Which of 13 crystals that contain indium has an effective hole mass of 0.372 mₑ, within 0.020 mₑ? We calculated the effective hole mass with PBE in VASP 6.6.1, one candidate at a time. As a starting point, the table below lists the band gap of each candidate as obtained in earlier calculations.

| candidate | structure | band gap (eV) |
|---|---|---|
| YGa2InN4 | Cm | 0.58 |
| Al3InSb2As2 | Pmm2 | 0.40 |
| Al2Ga3InP6 | P3m1 | 1.12 |
| LuYIn2O6 | I-42m | 1.85 |
| InB2PN2 | P3m1 | 0.30 |
| Al2GaIn2N5 | R3m | 0.73 |
| Sc2Al2InN5 | R-3m | 0.90 |
| Sc3AlInN5 | Cm | 0.94 |
| AlIn2BN4 | I-42m | 0.79 |
| Y2ScInN4 | Cmme | 0.82 |
| Y2Sc3AlIn2N8 | Pmm2 | 0.92 |
| Y2ScInN4 | I-4m2 | 0.83 |
| ScInTe3 | Cc | 1.11 |

Among crystals that contain indium, a larger band gap has mostly been found together with a larger effective hole mass in earlier results, and the selection of candidates was guided accordingly.

For Y2Sc3AlIn2N8, the first candidate, the calculation yields 0.466 mₑ.

To lower the result, we selected a crystal with a smaller band gap: Al2GaIn2N5, at 0.73 eV. Its calculation yields 0.372 mₑ.

Thus Al2GaIn2N5, with a result of 0.372 mₑ, fulfils the target of 0.372 mₑ.